At which strain along [010] under uniaxial stress does the mean nearest-neighbour distance of TiNiSi (Pnma) reach 2.4204 Å, within 0.0020 Å? This was determined with PBE calculations in VASP 6.6.1. Only the settings -3, -1.5, 0, +1.5 and +3 % were accessible in the calculations.

The search begins at 0 %, where the result is 2.4009 Å.

The value obtained so far is too low. Since stretching a crystal usually moves its atoms apart, the next run uses +1.5 %, which gives 2.4117 Å.

From a straight line through the two most recent results, the target should be met at roughly +2.7 %. At +3 %, the nearest available setting, the result is 2.4205 Å.

This lies within the tolerance, so the search ends here.